Calculations with revTPSS in VASP determine the shear strain between [001] and [110] at which AlB3Sb4 (P-43m) has a mean nearest-neighbour distance of 2.333 Å, to within 0.001 Å. Runs are available only at 0, +2.25, +4.5 and +6.75 %.

The search begins at 0 %, with a result of 2.360 Å. Run one sat at the edge of the available settings and came out too high. With one side left to search, +4.5 % is next. Result: 2.342 Å.

A straight line through the last two runs reaches the target at about +6.8 %. The nearest available setting, +6.75 %, gives 2.333 Å. The target was 2.333 Å. This result is within tolerance, and the search stops here.

All runs described above are listed below in the order performed.

| strain (%) | mean nearest-neighbour distance (Å) |
|---|---|
| 0 | 2.360 |
| 4.5 | 2.342 |
| 6.75 | 2.333 |